Among 9 crystals that contain manganese, one with a density of states near the Fermi level of 0.497 states/eV per atom (tolerance 0.030 states/eV per atom) is wanted. Candidates are calculated singly with PBEsol in Quantum ESPRESSO.

Previous calculations provide the volume per atom of every candidate, as listed below.

\begin{tabular}{lrr}
\hline
candidate & structure & volume per atom (Å³) \\
\hline
MnFeAgGe & F-43m & 13.648 \\
MnAgPtGe & F-43m & 15.278 \\
VMnP2 & Pmn2\_1 & 12.016 \\
Mn3Ge & Pm-3n & 11.166 \\
MnFeCo3Ni3 & P-4m2 & 10.642 \\
Mn3InC & Pm-3m & 11.482 \\
MnFeNi2 & Pmmm & 10.851 \\
Mn2CrSe3 & Immm & 18.059 \\
MnPtSn & P4\_2/mmc & 19.693 \\
\hline
\end{tabular}

The choice of candidate follows a trend seen in earlier results for crystals that contain manganese: a larger volume per atom mostly comes with a lower density of states near the Fermi level.

1. Starting with Mn3Ge, we obtain a density of states near the Fermi level of 1.413 states/eV per atom.
2. The result is above the target. We move to a larger volume per atom and try MnPtSn (19.693 Å³), which gives 0.478 states/eV per atom.

This crystal meets the target of 0.497 states/eV per atom within tolerance, so the search stops.